The question here is which of 11 crystals that contain nickel has a bulk modulus of 191.65 GPa, within 4.00 GPa. The bulk modulus is calculated one candidate at a time with MACE-MPA-0 in MACE. The following table lists the volume per atom of each candidate, taken from earlier calculations.

| candidate | structure | volume per atom (Å³) |
|---|---|---|
| Fe2Ni5Pd4Pt | Pm | 13.189 |
| Co2NiCu | P-6m2 | 11.163 |
| ZrCoNiSi2 | I-4m2 | 13.636 |
| Al3NiRhRu | P4mm | 13.090 |
| MnNi6Pd | P4/mmm | 11.777 |
| Mg3Ni3P4 | P-43m | 16.584 |
| Cs2CoNiCl6 | P-3m1 | 28.408 |
| NiPd2RuSi8 | Cm | 15.255 |
| NiAgRu6 | P-6m2 | 13.801 |
| Al5Ni2IrRu2 | P4mm | 13.014 |
| Co2Ni4PtIrSi8 | Cm | 12.745 |

Earlier results for crystals that contain nickel show that those with a larger volume per atom mostly have a lower bulk modulus. This guides the choice of the next candidate.

1. A first calculation, for Al3NiRhRu, yields 184.26 GPa.
2. To bring the value up, we go to a smaller volume per atom. The candidate Co2Ni4PtIrSi8, at 12.745 Å³, gives 173.81 GPa.
3. The step to Co2Ni4PtIrSi8 increased the distance to the target. Clearly the volume per atom does not account for everything, so we continue. To bring the value up, we go to a smaller volume per atom. The candidate Co2NiCu, at 11.163 Å³, gives 187.65 GPa.

It matches the target of 191.65 GPa within the tolerance, and the search stops after three runs.